Target: a volume per atom of 10.21 Å³ for Li2TaNbO6 (R3), within 0.03 Å³. The biaxial strain in the (0001) plane is varied in PBEsol runs with VASP. The only available settings are -2, -1, 0, +1 and +2 %.

At -1 %, the first run gives 10.37 Å³.

Stretching a crystal usually gives it more volume. With the current value too high, the next setting is -2 %, which yields 10.22 Å³.

The result is within tolerance, which ends the search after two runs.